The task is to find the biaxial strain in the (0001) plane at which B2SbAs (P3m1) has a minimum direct gap of 1.10 eV, within 0.02 eV. Calculations with PBE in VASP 6.6.1 provide the answer. Only the settings -2.4, -1.6, -0.8 and 0 % are available for runs.

A first calculation at -1.6 % gives 1.25 eV. This lies too high. To learn which way the value moves, a second run at -0.8 % follows, giving 1.10 eV. This lies within the tolerance, so the search stops.